# Strain along [001] under uniaxial stress required for a given uniaxial stress of NaSi (C2/c)

The aim is to find the strain along [001] under uniaxial stress at which NaSi (C2/c) has a uniaxial stress of -0.78 GPa, within 0.07 GPa. The uniaxial stress is calculated with PBEsol in VASP. The settings at which a run can be performed are -2, -1, +1 and +2 %, and no intermediate values are available.

The search starts at +2 %, which gives 0.64 GPa. +1 % is chosen next because the value so far is too high and more stretching needs more tensile stress. It gives 0.34 GPa. A straight line through the last two runs reaches the target at about -2.7 %. The nearest available setting is -2 %, which gives -0.73 GPa. This is within the tolerance of the target, and the search stops after three runs.